BN (zinc blende): setting the isotopically pure lattice thermal conductivity at 300 K by way of the pressure

Using PBEsol in Quantum ESPRESSO, we look for the pressure that brings the isotopically pure lattice thermal conductivity at 300 K of BN (zinc blende) to 1973.5 W/(m K), within 20.0 W/(m K). What we have to work with is a fixed set of settings, namely 0, 4, 8 and 16 GPa.

Our opening run at 0 GPa yields 1877.0 W/(m K).

An extreme setting was tried first, and its value is too low. The search therefore moves to the remaining side, starting with 4 GPa, which yields 1971.2 W/(m K).

That result is within the tolerance, and the search ends.